Which of 13 films with (11-20) faces that contain sulfur has an electron affinity of 4.147 eV, within 0.040 eV? We calculated the electron affinity with PBE in GPAW, one candidate at a time. The structures entering these calculations had been optimized with PBEsol.

Earlier calculations provide the band gap for all candidates, as summarised below.

```json
[
  {"candidate": "MgCdSeS(11-20)", "crystal structure": "P3m1", "film": "8.3 Å", "band gap (eV)": 2.38},
  {"candidate": "Ge3TeSeS(11-20)", "crystal structure": "P3m1", "film": "9.9 Å", "band gap (eV)": 0.58},
  {"candidate": "BeCdSeS(11-20)", "crystal structure": "R3m", "film": "3.9 Å", "band gap (eV)": 2.82},
  {"candidate": "Zn2CdHgS4(11-20)", "crystal structure": "P3m1", "film": "9.8 Å", "band gap (eV)": 1.62},
  {"candidate": "Zn2SeS(11-20)", "crystal structure": "R3m", "film": "7.8 Å", "band gap (eV)": 2.28},
  {"candidate": "ScAgS2(11-20)", "crystal structure": "R3m", "film": "5.5 Å", "band gap (eV)": 1.51},
  {"candidate": "ZnGaPS(11-20)", "crystal structure": "R3m", "film": "5.7 Å", "band gap (eV)": 1.21},
  {"candidate": "Mg4TeSeS2(11-20)", "crystal structure": "P3m1", "film": "8.4 Å", "band gap (eV)": 2.50},
  {"candidate": "HgS(11-20)", "crystal structure": "wurtzite", "film": "8.3 Å", "band gap (eV)": 1.01},
  {"candidate": "Zn2Cd2SeS3(11-20)", "crystal structure": "–", "film": "8 Å, Se at the surface", "band gap (eV)": 2.16},
  {"candidate": "NaBiSeS(11-20)", "crystal structure": "R3m", "film": "8.2 Å", "band gap (eV)": 1.67},
  {"candidate": "Zn5Si5C5S3O2(11-20)", "crystal structure": "–", "film": "8 Å, O at the surface", "band gap (eV)": 0.54},
  {"candidate": "Ge2TeS(11-20)", "crystal structure": "R3m", "film": "8.0 Å", "band gap (eV)": 0.78}
]
```

Earlier results establish a tendency within films with (11-20) faces that contain sulfur: those with a larger band gap mostly have a smaller electron affinity. The candidates were chosen with this in mind. The calculation for Zn2SeS(11-20), taken first, gives 3.587 eV. To raise the result, we selected a crystal with a smaller band gap: ZnGaPS(11-20), at 1.21 eV. Its calculation yields 4.483 eV. Linear estimation from the two most recent results points to a band gap of about 1.61 eV. Among the remaining crystals, Zn2CdHgS4(11-20), with 1.62 eV, is closest and gave 4.169 eV. This agrees with the target of 4.147 eV within the tolerance, so this crystal is the one sought, identified after three runs.